This experiment determines, with PBE in VASP, the pressure at which ReMoN2O2 (Pc) has a density within 0.010 g/cm³ of 9.461 g/cm³. Only the settings 0, 2, 4 and 6 GPa are available for the calculations.

An initial run at 0 GPa returns 9.325 g/cm³. The current result is too low. It is known that pressure raises the density, so the search moves to 4 GPa, where the value is 9.462 g/cm³. The value is within the tolerance, which ends the search after two runs.